Picking out one of the films that contain zinc with a given ionisation energy

We have 14 films that contain zinc and want the one whose ionisation energy is 6.612 eV, within 0.100 eV. Each candidate gets its own HSE06@PBE calculation in GPAW, one after another. Before any of this, the structures had been relaxed with a different method, PBEsol.

Here is the band gap for each candidate, taken from earlier calculations:

```
candidate             crystal structure                     film  band gap (eV)
ZnP2(001)                      P4_12_12                   13.8 Å          2.194
MgZnCdO3(100)                      Imm2                   10.0 Å          2.277
MgZnHgS3(11-20)                    P3m1                    6.0 Å          2.991
Zn5Si5Se2C5S3(11-20)                  –   8 Å, Se at the surface          1.697
ZnSe(110)                   zinc blende                    6.0 Å          2.897
ZnTe(10-10)                    wurtzite                    7.4 Å          2.617
Zn2GeSn2O8(100)                    C2/m                   10.4 Å          3.604
ZnCdTeS(110)                          –    9 Å, S at the surface          1.803
ZnGa2TeS3(101)                        –   9 Å, Te at the surface          2.407
ZnCl2(010)                       Pna2_1                   11.7 Å          5.165
MgZnSe2(11-20)                        –  10 Å, Se at the surface          3.269
Zn3Te2Se(100)                      Imm2                    4.2 Å          3.314
Zn2Cd2Te3Se(11-20)                    –   9 Å, Se at the surface          2.194
ZnF2(001)                             –   8 Å, Zn at the surface          5.987
```

Earlier results for films that contain zinc show that a larger band gap mostly goes with a higher ionisation energy, and we use that to pick the next candidate.

Our first pick is ZnSe(110). It comes out at 6.338 eV.

We're below the target, so we pick MgZnSe2(11-20), whose band gap of 3.269 eV is larger. That gives 6.614 eV.

This is the one we wanted, and the search ends after two runs.